Calculations with PBEsol in VASP are used to find the pressure at which the mean nearest-neighbour distance of HfSn3O8 (Cmmm) comes to 2.171 Å, within 0.001 Å. Runs are possible at 0, 1.5, 3 and 4.5 GPa and at no other settings.

A first run was made at 3 GPa, giving 2.175 Å. The result so far is too high. Given that pressure usually brings the atoms closer together, the appropriate next setting is 4.5 GPa, and the value obtained with it is 2.171 Å. The value is accepted, since it falls within the tolerance of the target. The search ends after two runs.